### Finding the share of Se replaced by S at which Ti2TeSe3 (P3m1) reaches a wanted lattice parameter c

For Ti2TeSe3 (P3m1), we ask which share of Se replaced by S gives a lattice parameter c of 12.315 Å, with a tolerance of 0.040 Å, and answer it with PBE+D3(BJ) runs in VASP. Runs can be performed at 0, 33.3, 66.7 and 100 %, but not at any intermediate setting.

The first calculation, at 0 %, yields 12.662 Å. Starting from an extreme setting, the first result came out too high. This leaves the settings on one side only, and the next run, with 66.7 %, yields 12.420 Å. Drawing a straight line through the latest two points puts the target near 96 %. At 100 %, the closest setting, the result is 12.232 Å. Between the neighbouring settings 66.7 % and 100 % the result passes through 12.315 Å, yet neither run falls within the tolerance. Of the two, 100 % is closer, giving 12.232 Å. Interpolating linearly, we expect the target at roughly 85 %.